### A wanted electron affinity among films with (110) faces

The aim is to find, among 15 films with (110) faces, one with an electron affinity of 2.3 eV, to within 0.1 eV. Candidates are calculated one after another with PBE, using GPAW 26.7.0.

For each candidate, the mean nearest-neighbour distance is already available from earlier work. The table lists them.

<table>
<tr><th>candidate</th><th>crystal structure</th><th>film</th><th>mean nearest-neighbour distance (Å)</th></tr>
<tr><td>BeSe(110)</td><td>zinc blende</td><td>20.1 Å</td><td>2.22</td></tr>
<tr><td>MgTe(110)</td><td>zinc blende</td><td>6.9 Å</td><td>2.76</td></tr>
<tr><td>GaCuS2(110)</td><td>I-42d</td><td>5.7 Å</td><td>2.27</td></tr>
<tr><td>BaSrO2(110)</td><td>P4/mmm</td><td>8.2 Å</td><td>2.60</td></tr>
<tr><td>BN(110)</td><td>zinc blende</td><td>3.8 Å</td><td>1.49</td></tr>
<tr><td>Ga2BiSb(110)</td><td>I-42d</td><td>4.5 Å</td><td>2.68</td></tr>
<tr><td>Ge2N2O(110)</td><td>Imm2</td><td>8.8 Å</td><td>1.80</td></tr>
<tr><td>NaCl(110)</td><td>rock salt</td><td>14.1 Å</td><td>2.78</td></tr>
<tr><td>ScAlN2(110)</td><td>P4/mmm</td><td>4.3 Å</td><td>2.06</td></tr>
<tr><td>YPbPSe(110)</td><td>P4/mmm</td><td>5.9 Å</td><td>2.80</td></tr>
<tr><td>InP(110)</td><td>zinc blende</td><td>16.8 Å</td><td>2.56</td></tr>
<tr><td>InAs(110)</td><td>zinc blende</td><td>10.9 Å</td><td>2.66</td></tr>
<tr><td>GaSb(110)</td><td>zinc blende</td><td>4.4 Å</td><td>2.64</td></tr>
<tr><td>MgSe(110)</td><td>zinc blende</td><td>6.3 Å</td><td>2.54</td></tr>
<tr><td>CsK2I3(110)</td><td>–</td><td>10 Å, K at the surface</td><td>3.82</td></tr>
</table>

Earlier results for films with (110) faces show that those with a larger mean nearest-neighbour distance mostly have a smaller electron affinity. This guides the choice of the next candidate.

1. We start with GaCuS2(110). Its electron affinity comes out as 4.5 eV.
2. That is above the target, so the next candidate has a larger mean nearest-neighbour distance: YPbPSe(110), at 2.80 Å. It gives 3.0 eV.
3. Above the target. Next is CsK2I3(110), with a mean nearest-neighbour distance of 3.82 Å, which is larger. The calculation gives 2.3 eV.

Since this lies within the tolerance, the search ends with this crystal.